### Which of the crystals of three elements has the desired density?

Out of 9 crystals of three elements, we look for a crystal whose density comes to 7.27 g/cm³, allowing 0.30 g/cm³. Its density is computed candidate by candidate with LDA in VASP. The mean atomic mass is already known for every candidate, and the table below lists it.

\begin{tabular}{lr}
\hline
candidate & mean atomic mass (u) \\
\hline
YAgSe2 (P3m1) & 88.68 \\
NaTlS2 (R-3m) & 72.87 \\
GaHgS2 (P-6m2) & 83.61 \\
In3As2P (Imm2) & 87.55 \\
Al2CoRu (P4/mmm) & 53.49 \\
BiSbTe3 (R3m) & 142.71 \\
W2SiGe (Cmmm) & 117.10 \\
Sn2SeS (R-3m) & 87.11 \\
LaHfPt2 (Amm2) & 176.89 \\
\hline
\end{tabular}

In earlier results for crystals of three elements, a higher mean atomic mass has mostly been accompanied by a higher density. We use this trend to decide which of the candidates to examine.

Our first calculation is for YAgSe2, and it returns a density of 6.02 g/cm³. Since the value lies below the target, we turn to a crystal with a higher mean atomic mass, namely BiSbTe3 with 142.71 u, and obtain 7.43 g/cm³. This crystal is therefore the one the search was looking for.